# Which of the crystals that contain indium has the wanted band gap

Using PBE in SIESTA, we calculate the band gap of 12 crystals that contain indium one by one until one reaches 0.781 eV, within 0.040 eV.

For each candidate, the formation energy is already known from previous calculations:

\begin{tabular}{lr}
\hline
candidate & formation energy (eV/atom) \\
\hline
NaIn5S8 (F-43m) & -0.6961 \\
BaIn2SbP (P6\_3mc) & -0.5550 \\
In4As3P (Pmm2) & -0.2393 \\
KInTe2 (I4/mcm) & -0.7530 \\
GaInP2 (R-3m) & -0.0005 \\
Ga3In2N5 (R-3m) & 0.0341 \\
Al4In4Sb3AsP4 (R3m) & -0.2758 \\
In3Cu2Ag2Sn (Pmm2) & 0.0412 \\
ScIn2N3 (P-3m1) & -0.5974 \\
Li2In2Sn2Sb3As (Fmm2) & -0.1299 \\
InCu2 (P6\_3/mmc) & 0.1025 \\
GaInP2 (Aem2) & -0.3147 \\
\hline
\end{tabular}

For crystals that contain indium, previous results suggest a simple guide: where the formation energy is higher, the band gap is mostly smaller. The candidates are picked with this in mind.

The first candidate is Li2In2Sn2Sb3As, with a band gap of 0.000 eV. That is too low, so the next candidate has a lower formation energy: KInTe2, with -0.7530 eV/atom. It gives 0.916 eV. The last two points, on a straight line, reach the target at a formation energy near -0.6612 eV/atom. The nearest candidate still untried is NaIn5S8 (-0.6961 eV/atom), which gives 0.175 eV. The search stops here without a result. Applied to the results so far, the rule used in this search narrows the formation energy of the wanted crystal to the interval from -0.7530 eV/atom to -0.6961 eV/atom. No untried candidate lies in that interval. The closest computed value is 0.916 eV, which is that of KInTe2.